For BN (wurtzite), which strain along [11-20] under uniaxial stress gives a minimum direct gap of 8.16 eV within 0.02 eV? Calculations with PBE in FLEUR MaX-R8.1 decide. Structures: relaxed with PBEsol before these calculations. Restriction: the setting is limited to -3, -2, -1 and 0 %.

Run 1 (0 %): 8.30 eV.

Since the first run already sat at an end of the range and came out too high, every remaining candidate lies on one side of it. Next: -1 %. Result: 8.29 eV.

The step helped but fell short. Going further, to -3 %, gives 8.00 eV.

By a straight line through the last two points, the target lies at about -1.9 %. Next run at -2 %, the nearest possible setting, gives 8.17 eV.

This is close enough to the target, and the search ends here after four runs.